## Finding the share of Te replaced by S that gives Bi2Te2Se (single layer) a target lattice parameter a

Which share of Te replaced by S brings the lattice parameter a of Bi2Te2Se (single layer) to 4.138 Å, within 0.010 Å? The answer is sought with PET-OMat-S in UPET. Calculations are available only at the following settings: 0, 16.7, 50, 83.3 and 100 %.

Starting at 0 %, the run gives 4.360 Å. Starting at an extreme setting gave a value above the target. The remaining candidates therefore all lie on one side, and 50 % is tried next. The result is 4.224 Å. The linear estimate from the last two runs is about 82 %. We take 83.3 %, the nearest setting available, and obtain 4.131 Å. This lies within the tolerance of the target, so the search ends after three runs.

All runs from this section are collected in the following table in the order they were carried out.

| share replaced (%) | a (Å) |
|---|---|
| 0 | 4.360 |
| 50 | 4.224 |
| 83.3 | 4.131 |